At what biaxial strain in the (001) plane does the density of Cd3Ni3Au2 (Pmmm) reach 11.823 g/cm³, within 0.010 g/cm³? We answer this with PBE calculations in the unnamed plane-wave code. Runs are limited to -0.8, 0, +0.8 and +1.6 %, and no intermediate settings are available.

Starting at 0 %, we obtain 11.747 g/cm³. Physically, stretching a crystal usually lowers its density. As the value so far is too low, the next run was made with −0.8 %, which yields 11.820 g/cm³. The result is within the tolerance of the target value, so no further runs are needed.